**Locating the biaxial strain in the (0001) plane that yields a desired isotopically pure lattice thermal conductivity at 300 K for GaN (wurtzite)**

At which biaxial strain in the (0001) plane does the isotopically pure lattice thermal conductivity at 300 K of GaN (wurtzite) reach 335 W/(m K), within 5 W/(m K)? We answer this with PBEsol calculations in VASP 6.6.1. Calculations are available only at -1.6, -0.8, 0, +0.8 and +1.6 %.

We start at 0 % and obtain 293 W/(m K).

The value is too low. To learn which way to move, a second run at -0.8 % is made, giving 316 W/(m K).

Drawing a straight line through the last two results points to about -1.46 %. The run at -1.6 %, closest to this, gives 336 W/(m K).

This lies within the tolerance, and the search ends after three runs.